Finding the share of O replaced by S that gives Li2SnO3 (Cmc2_1) the lattice parameter b we want

We want the share of O replaced by S at which the lattice parameter b of Li2SnO3 (Cmc2_1) reaches 5.591 Å, within 0.060 Å, and we find it with PBEsol calculations in SIESTA 5.4.2. We can only run calculations at 0, 16.7, 66.7, 83.3 and 100 %, so those are the settings we have to work with.

Running first at 16.7 %, we get 5.768 Å. We're above the target, but with a single run we can't tell which direction helps. So we run at 83.3 % and get 6.627 Å.

The linear estimate from the last two runs puts the target at about 3 %. So we go to 0 %, the nearest setting we have, which gives 5.624 Å. We now hit 5.591 Å within the tolerance, which finishes the search after three runs.